### Finding the share of Hf replaced by Ti that gives HfO2 (P4_2/nmc) a target density

Which share of Hf replaced by Ti gives HfO2 (P4_2/nmc) a density of 6.914 g/cm³, to within 0.300 g/cm³? Runs with PET-MAD-S 1.6 in UPET settle the question. Only the settings 0, 25, 50, 75 and 100 % are available for runs.

At 50 %, the first calculation yields 7.582 g/cm³. Too high, and with only one point you cannot tell the direction. The next run, at 0 %, gives 10.481 g/cm³. Since the result moved away from the target, you go the other way to 100 %. The result is 4.465 g/cm³. The runs at 50 % and 100 % enclose the target. The next run, at 75 % in between, yields 6.097 g/cm³. No setting reaches the target of 6.914 g/cm³. The neighbouring settings 50 % and 75 % give results on either side of it, but neither lies within the tolerance. The closer one is 50 %, with 7.582 g/cm³. A straight line between the two results crosses the target at about 61 %.

The table below lists every run described above, in the order in which they were made.

| share replaced (%) | density (g/cm³) |
|---|---|
| 50 | 7.582 |
| 0 | 10.481 |
| 100 | 4.465 |
| 75 | 6.097 |